The question is which of 14 crystals that contain oxygen has a mean nearest-neighbour distance of 1.8085 Å, within 0.0100 Å. The mean nearest-neighbour distance is calculated for one candidate at a time with PBEsol+U in Quantum ESPRESSO 7.5. The table below gives the known mean atomic mass of every candidate.

| candidate | structure | mean atomic mass (u) |
|---|---|---|
| TiO2 | P3_121 | 26.62 |
| BaSrTiSnO6 | F-43m | 48.75 |
| ScAuO2 | R-3m | 68.48 |
| MgZnO2 | P3m1 | 30.42 |
| MgSiO3 | R3c | 20.08 |
| PbTiO3 | cubic perovskite | 60.61 |
| InGaZnO4 | R3m | 44.85 |
| GaCuO2 | R-3m | 41.32 |
| InCuO2 | R-3m | 52.59 |
| MgZnO2 | P-4m2 | 30.42 |
| Ba2HfPbO6 | P4/mmm | 75.63 |
| TiSiO4 | Cmmm | 23.32 |
| TiGeO4 | F-43m | 30.75 |
| TiGeO4 | P321 | 30.75 |

Within crystals that contain oxygen, those with a higher mean atomic mass have in earlier results mostly shown a larger mean nearest-neighbour distance. The next candidate is chosen with this in mind. MgZnO2 (P3m1) is calculated first and gives 1.9753 Å. The result exceeds the target. The next candidate is therefore MgSiO3, whose mean atomic mass is lower at 20.08 u. Its result is 1.8097 Å. With this result the search among the crystals is complete, after two runs.